At which thickness of a film with (11-20) faces does the mean nearest-neighbour distance of AlInCO (P3m1) reach 1.876 Å, within 0.003 Å? We answer this with PBEsol calculations in GPAW 26.7.0. The setting can take the values 3.4, 5.1, 6.8 and 8.5 Å, and runs at intermediate settings are not possible.

The first run, at 8.5 Å, gives 1.940 Å. Run one was made at the edge of the available settings. Its value was too high, which leaves settings on one side only. Setting 6.8 Å comes next and gives 1.930 Å. Right direction, not far enough: we move on to 5.1 Å and obtain 1.925 Å. Since the last step fell short, we go on to 3.4 Å, which returns 1.878 Å. This is within the tolerance, so the search stops here.